Candidates: 12 crystals of space group Amm2. The effective hole mass of each is calculated in turn with LDA in CP2K until one reaches 0.239 mₑ within 0.020 mₑ.

Candidate band gaps from earlier calculations are tabulated below.

| candidate | band gap (eV) |
|---|---|
| Cd2Ag2AsPO8 | 0.47 |
| Mg4TeS3 | 1.44 |
| AlGa2InP4 | 1.00 |
| AlGaIn2AsP3 | 0.68 |
| La2I3Br3 | 1.65 |
| AlB5P3N3 | 0.41 |
| MgZn2CdO4 | 0.62 |
| Al4SbAs3 | 0.89 |
| Zn3HgTe4 | 0.66 |
| GaB5P3N3 | 0.40 |
| Rb2CaSnBrCl5 | 2.50 |
| InB5P3N3 | 0.30 |

Within crystals of space group Amm2, earlier results link a larger band gap to a larger effective hole mass in most cases. The selection relies on this.

Rb2CaSnBrCl5 is calculated first. Its effective hole mass is 0.481 mₑ. The last value is too high. Moving to a smaller band gap, the next candidate is La2I3Br3, with 1.65 eV. It gives 0.725 mₑ. Contrary to expectation, the result for La2I3Br3 moved away from the target. This shows that the band gap does not account for everything. The search continues from here. Since the value exceeds the target, AlGa2InP4 is chosen next for its smaller band gap of 1.00 eV. Result: 0.221 mₑ. This is the crystal sought, and the search ends.